Goal: the pressure that brings the density of AlB3N4 (Imm2) to 2.65 g/cm³, within 0.02 g/cm³. Each run is a calculation with PET-OMAD-S+D3(BJ) in UPET 0.3.1. The setup allows runs at 0, 2, 4 and 8 GPa, with no settings in between or beyond these.

The first run, at 0 GPa, gives 2.54 g/cm³. The value so far is too low. Since pressure raises the density, the next run moves to 4 GPa, which gives 2.74 g/cm³.

From the last two runs, a linear estimate gives 2.2 GPa. The closest setting available is 2 GPa, and it gives 2.65 g/cm³. The result is within the tolerance, so no further runs are needed. The search took three runs in total.